This brief seeks the share of Pb replaced by Sn that brings the volume per atom of PbSe (rock salt) to 26.86 Å³ within 0.10 Å³, using PBEsol in VASP 6.6.1. The available settings are limited to 0, 25, 50, 75 and 100 %.

The search starts at 0 %, which gives 28.46 Å³. An extreme setting was tried first and gave too high a value. The remaining options all lie on one side, so 25 % comes next: 27.94 Å³. The straight line through the two most recent runs meets the target at about 77 %. At 75 %, the nearest setting, the result is 26.79 Å³. This is within the tolerance, so the search ends.